This search looks for the biaxial strain in the (010) plane that gives Ni3Au (Imm2) a volume per atom of 12.32 Å³. The tolerance is 0.01 Å³. Each run uses PBEsol in VASP 6.6.1. Settings are fixed in advance. They are 0, +0.5, +1 and +1.5 %, and runs are possible at these only.

First run: at 0 %, the value is 12.18 Å³.

The value so far is too low. It is known that stretching a crystal usually gives it more volume. The next setting is therefore +1 %. It gives 12.32 Å³.

The target is met. The search ends here, after two runs.